Using UPET with PET-OMat-S, we calculate the Debye temperature of 12 crystals of space group I4/mmm one by one until one comes to 527.0 K, within 20.0 K.

The mean atomic masses of the candidates, known in advance, are:

| candidate | mean atomic mass (u) |
|---|---|
| Ti2NbCN2 | 38.11 |
| Nb3CN2 | 53.12 |
| FeNi2 | 57.74 |
| Co2NiCu11Pt2 | 79.11 |
| Ta3Mo2 | 146.95 |
| Zr3Hf2N5 | 70.07 |
| Nb4Sn3 | 103.96 |
| Li6VBr4Cl4 | 36.93 |
| TiNb2CN2 | 45.62 |
| CrCd2O4 | 48.69 |
| Nb2W2C3 | 84.22 |
| BaMnPb2 | 151.67 |

Earlier results for crystals of space group I4/mmm show that those with a higher mean atomic mass mostly have a lower Debye temperature. This guides the choice of candidates.

The first result, for Ta3Mo2, is 258.3 K.

This is too low, so the next candidate has a lower mean atomic mass: Nb2W2C3, with 84.22 u. It gives 535.3 K.

With this, the crystal that was looked for is found.